Sought: which of 12 crystals that contain lithium has an effective electron mass of 0.67 mₑ, within 0.03 mₑ. The effective electron mass is calculated with LDA in VASP 6.6.1, one candidate at a time. Relaxation of the structures was done earlier, with PBE, a different method. Values of band gap from earlier calculations are given for each candidate in the table below.

```
candidate   structure  band gap (eV)
Li2MgSi2O6        R-3            3.4
Cs2LiSbBr6       Amm2            0.5
CaLi2Si2O6        R-3            3.0
Li2TaAsO6         R-3            2.5
LiAlIr4O8       F-43m            0.8
Li2HgSi2O6        R-3            1.5
Li3Bi2PS6       P-3m1            0.4
Li2TaNbO6         R-3            2.7
Li2TaPO6          R-3            3.4
Li2TaSbO6         R-3            2.8
LiScIr4O8       F-43m            1.1
LiBiO3           C2/c            0.9
```

Earlier results for crystals that contain lithium show that those with a larger band gap mostly have a larger effective electron mass. This was used to guide the choice. For LiBiO3, taken first, the effective electron mass is 0.36 mₑ. The value lies below the target. A larger band gap is therefore sought, and Li2TaAsO6, at 2.5 eV, gives 0.68 mₑ. The crystal sought has been found.